Finding a target minimum direct gap among sheets that contain germanium

We search 11 sheets that contain germanium for a minimum direct gap of 0.26 eV within 0.06 eV, running rev-vdW-DF2 in VASP on one candidate after another.

Earlier calculations give the mean nearest-neighbour distance of each candidate, as listed below.

```
candidate,form,mean nearest-neighbour distance (Å)
GeIBr,3 layers,2.8993
GeSe,"parallel, Ge over Se",2.5580
GeSn2Se3S3,2 layers,2.5693
GeSb2Te4,2 layers,2.9860
ScGe2SbSe5,single layer,2.7602
InGeSbTe4,single layer,2.9630
Ge2Bi3SbTe8,2 layers,3.0147
ScGeSbTe4,2 layers,2.9318
Ge2Sb2S5,single layer,2.6884
La2GeBr2,3 layers,3.0701
Ge2BrN,single layer,2.1766
```

Earlier results for sheets that contain germanium show that a larger mean nearest-neighbour distance mostly goes with a smaller minimum direct gap. This guides the choice of the next candidate.

1. The first calculation, for Ge2Sb2S5, returns a minimum direct gap of 0.75 eV.
2. To bring the value down, we pick a crystal with a larger mean nearest-neighbour distance, ScGeSbTe4 at 2.9318 Å. It gives 0.23 eV.

This crystal fits the target of 0.26 eV, and the search stops here.